Which pressure gives Ga2In2Se3S (P3m1) a mean nearest-neighbour distance of 2.5163 Å? We accept results within 0.0010 Å. The calculations use GPAW with PBE+D3(BJ). We can only run the calculation at 0, 0.5, 1 and 2 GPa. No other settings are available.

We begin with 0 GPa and obtain 2.5364 Å.

With the value too high, and knowing that pressure usually brings the atoms closer together, we choose 0.5 GPa. This run gives 2.5310 Å.

The linear estimate from the last two runs is about 1.86 GPa. The closest setting we can use is 2 GPa. There the result is 2.5163 Å.

The result lies within the tolerance of the target value. We stop.